# Which share of Cl replaced by I brings the volume per atom of BiSCl (Pnma) to a set value?

Which share of Cl replaced by I gives BiSCl (Pnma) a volume per atom of 29.871 Å³, to within 0.200 Å³? Runs with PBE+D3(BJ) in Quantum ESPRESSO 7.5 settle the question. For this task, you pick your runs from 0, 25, 50, 75 and 100 % and from nothing else.

The search begins at 0 %, which gives 25.266 Å³.
Since the first run sits at an end of the available range and falls short of the target, the search continues on the one side that is left. The next run uses 25 % and gives 26.532 Å³.
A linear estimate from the last two runs points to about 91 %. You take the closest setting, 100 %, and get 29.846 Å³.
This lies within the tolerance, so the search stops.

Here are all the runs so far, listed in the order in which they were done.

| share replaced (%) | volume per atom (Å³) |
|---|---|
| 0 | 25.266 |
| 25 | 26.532 |
| 100 | 29.846 |